**Finding the pressure that gives KLiI2O8 (R-3m) the wanted volume per atom**

This page tracks a search: what pressure brings the volume per atom of KLiI2O8 (R-3m) to 13.874 Å³, to within 0.200 Å³? The calculations use CHGNet 0.3.0 in the chgnet package. We pick the answer from 0, 2.5, 5 and 7.5 GPa, because those are the only settings we can run.

At 0 GPa, the first calculation yields 16.908 Å³.

So far the result is too high. We know that pressure lowers the volume per atom, so the next run uses 5 GPa and gives 14.524 Å³.

From the last two runs, a linear estimate gives about 6.4 GPa. The nearest setting we can use is 7.5 GPa, and it gives 13.894 Å³.

The result falls within the tolerance, and we stop after three runs.